The task is to find the pressure giving Zn2Ge2AsP3 (C2) a density of 4.59 g/cm³, to within 0.02 g/cm³. Runs are done with PBE in Quantum ESPRESSO. At present, runs can be done only at 0, 1.5, 3, 4.5 and 6 GPa.

At 1.5 GPa, the first run gives 4.44 g/cm³. It is known that pressure raises the density. With the value too low, the next setting is 3 GPa, and it gives 4.53 g/cm³. By a straight line through the last two points, the target lies near 4.0 GPa. At 4.5 GPa, the closest available, the result is 4.60 g/cm³. The target, 4.59 g/cm³, is met within tolerance. Search complete.